Our question: among 10 crystals of space group Cmmm that contain ruthenium, which one has a density of states near the Fermi level of 1.463 states/eV per atom, to within 0.040 states/eV per atom? Each candidate is calculated separately with PBE in SIESTA.

The table below lists the mean nearest-neighbour distance of each candidate, taken from earlier calculations.

```
candidate  mean nearest-neighbour distance (Å)
PtRuS4                                  2.3570
RuSiS4                                  2.3245
Co2NiRu                                 2.5416
NbRu                                    2.6764
VRuO4                                   1.9194
RuWO4                                   1.9770
Zr2NbRuN4                               2.2352
CoRu                                    2.5477
RuSnS4                                  2.4139
AgRu3                                   2.7311
```

Earlier results for crystals of space group Cmmm that contain ruthenium show that those with a larger mean nearest-neighbour distance mostly have a higher density of states near the Fermi level. We can use this to guide our choice. Starting with CoRu, we get a density of states near the Fermi level of 1.603 states/eV per atom. The result is above the target. Following the rule of thumb, we move to a smaller mean nearest-neighbour distance and choose RuSnS4 (2.4139 Å), which gives 0.626 states/eV per atom. From a linear estimate through the last two points, the target lay near a mean nearest-neighbour distance of 2.5285 Å. The nearest candidate left was Co2NiRu, with 2.5416 Å. Its result was 1.448 states/eV per atom. This crystal matches the target closely enough, and the search is complete.